Calculations with PBEsol (VASP) are used to find the pressure that brings the c-axis thermal expansion coefficient at 300 K of Ge (P6_3/mmc) to 5.32 ×10⁻⁶/K, within 0.10 ×10⁻⁶/K. Calculations are available only at the following settings: 0, 1.5, 3 and 6 GPa.

The search starts at 0 GPa, giving 6.31 ×10⁻⁶/K. An extreme setting was tried first. Its result was too high, which leaves only the settings on one side of it. Of these, 1.5 GPa is run next and gives 5.25 ×10⁻⁶/K. With this result inside the tolerance, the search concludes after two runs. The interpolated setting for exactly 5.32 ×10⁻⁶/K is about 1.40 GPa.